## The biaxial strain in the (0001) plane that gives Cd2SeS (P-6m2) a chosen mean nearest-neighbour distance

At which biaxial strain in the (0001) plane does the mean nearest-neighbour distance of Cd2SeS (P-6m2) reach 2.8413 Å? A deviation of 0.0020 Å is allowed. The runs use SevenNet-0 in SevenNet 0.13.0. The settings at which a calculation may be performed are restricted to -1.2, 0, +1.2 and +2.4 %.

The first result is 2.8148 Å. It comes from the run at 0 %. So far the result was too low. It is known that stretching a crystal usually moves its atoms apart. That pointed to +1.2 % as the next setting. The run gave 2.8279 Å. Draw a straight line through the last two results. It meets the target near +2.4 %. The closest setting is +2.4 %, which gives 2.8417 Å. The target is 2.8413 Å, and this is within the tolerance. We stop here.